## Screening crystals of two elements by minimum direct gap

The search covers 12 crystals of two elements. Target: a minimum direct gap of 1.29 eV, within 0.20 eV. Each candidate is calculated in turn, with r2SCAN+rVV10 in VASP 6.6.1. Before these calculations, each structure was relaxed with rev-vdW-DF2.

The mean atomic mass of all candidates is already at hand:

```
candidate	structure	mean atomic mass (u)
WSe3	P4/mbm	105.19
Si2O3	Cmcm	20.83
Ge2O3	Cmcm	38.65
Sb2O3	Cmcm	58.30
Sb2O3	P2_1/c	58.30
SnC	P6_3/mmc	65.36
MoO3	Pnma	35.99
Sn2O3	Cmcm	57.08
BN	R3m	12.41
Pb2O3	Cmcm	92.48
SnO	wurtzite	67.35
BN	rock salt	12.41
```

Earlier results for crystals of two elements show a trend. Those with a higher mean atomic mass mostly have a smaller minimum direct gap. This guides the choice. The first candidate is Sb2O3 (Cmcm). Its minimum direct gap comes out at 1.75 eV. The value lies above the target. A candidate with a higher mean atomic mass is needed. SnO, at 67.35 u, gives 1.50 eV. The result is too high. Next is Pb2O3, with a higher mean atomic mass (92.48 u). It gives 1.23 eV. This crystal meets the target of 1.29 eV. The search stops.